At which biaxial strain in the (001) plane does the minimum direct gap of Si2GeN4 (Pm) come to 3.48 eV, within 0.02 eV? This is determined with PBE in GPAW. Calculations are available only at 0, +1, +2 and +3 %.

We start at 0 %, which gives 3.59 eV. The first run, at the limit of the available settings, gave too high a value. Only the settings on one side are left, and +1 % is tried next: 3.49 eV. This meets the target within tolerance, which ends the search.